The objective was a maximum zone-centre phonon frequency without LO shift of 762.10 cm⁻¹, within 80.00 cm⁻¹, from one of 13 crystals of two elements. Candidates were calculated one after another in SevenNet with SevenNet-l3i5+D3(BJ). The mean atomic mass was known for each candidate in advance:

```
candidate          mean atomic mass (u)
P2S5 (Fdd2)                        31.7
KN3 (P4/mmm)                       20.3
SiBr3 (C2/m)                       66.9
InTe (P-6m2)                      121.2
HgS (P6_3mc)                      116.3
WS2 (R3m)                          82.7
InP (zinc blende)                  72.9
InSe (P-6m2)                       96.9
As2S3 (C2/m)                       49.2
K3Bi (Fm-3m)                       81.6
HfC (zinc blende)                  95.3
GaSe (R3m)                         74.3
RbN3 (P4/mmm)                      31.9
```

Earlier results for crystals of two elements showed that those with a higher mean atomic mass mostly had a lower maximum zone-centre phonon frequency without LO shift. This trend was used to choose the next candidate.

1. The first candidate was HgS, with a maximum zone-centre phonon frequency without LO shift of 289.92 cm⁻¹.
2. Too low. The next candidate, HfC, had a lower mean atomic mass (95.3 u) and gave 484.42 cm⁻¹.
3. A straight line through the last two results put the target at a mean atomic mass of about 65.3 u. Of the remaining candidates, SiBr3 came nearest (66.9 u) and gave 537.47 cm⁻¹.
4. With the result too low, the search moved to a lower mean atomic mass: As2S3 (49.2 u), which gave 359.66 cm⁻¹.
5. As2S3 did not follow the rule of thumb: its result moved away from the target. The mean atomic mass alone was therefore not decisive, and further candidates were calculated. To bring the value up, a lower mean atomic mass was needed. P2S5, at 31.7 u, was calculated and returned 792.48 cm⁻¹.

This crystal matched the requirement, and the search ended after five runs.